For SnO (single layer), the minimum direct gap should reach 2.784 eV, give or take 0.006 eV. The setting varied is the biaxial strain in its plane, and each run uses PBE in FLEUR MaX-R8.1. The crystal structures were relaxed with LDA before these calculations. Runs are available only at the following settings: -1, -0.5, 0, +0.5 and +1 %.

The first run, at 0 %, gives 2.880 eV. Since the result lies above the target and one run says nothing about the trend, a second run is made at -0.5 %. It yields 2.828 eV.

A straight line through the last two runs reaches the target at about -0.92 %. The nearest available setting is -1 %, which gives 2.781 eV. This result is close enough to the target of 2.784 eV, and the search stops after three runs.